Candidates: 10 films that contain titanium. Target work function 3.215 eV ± 0.060 eV. One calculation per candidate, r2SCAN, the unnamed code.

Known values of mean nearest-neighbour distance from previous calculations, per candidate:

```
candidate         crystal structure    film  mean nearest-neighbour distance (Å)
Ti3In3Ir2(10-10)              P-62m   6.3 Å                               2.6049
HfTiMo2Si4(100)                C2/m  12.5 Å                               2.4770
Ti2CrN3(010)                   Immm   8.3 Å                               2.0355
TiV2C2(11-20)                  R-3m   8.8 Å                               1.9754
Ti2O(10-10)               CdI2 type   7.7 Å                               2.0607
TiAl3(100)                   I4/mmm   5.8 Å                               2.7407
ZrTi2N3(001)                   Immm   9.3 Å                               2.0969
LiTiO2(100)                I4_1/amd   6.1 Å                               1.9699
HfTi5N6(100)                   C2/m   6.5 Å                               2.0883
TiCu(001)                    P4/nmm  11.8 Å                               2.5691
```

Earlier results for films that contain titanium show that a larger mean nearest-neighbour distance mostly goes with a larger work function. This guides the choice of candidates here.

Began with HfTi5N6(100), which gives 2.794 eV.

To bring the result up, HfTiMo2Si4(100) is calculated next, with a larger mean nearest-neighbour distance of 2.4770 Å. It gives 3.917 eV.

Above target, so smaller mean nearest-neighbour distance next: ZrTi2N3(001), mean nearest-neighbour distance 2.0969 Å, gives 3.239 eV.

This crystal fits. No further candidates checked.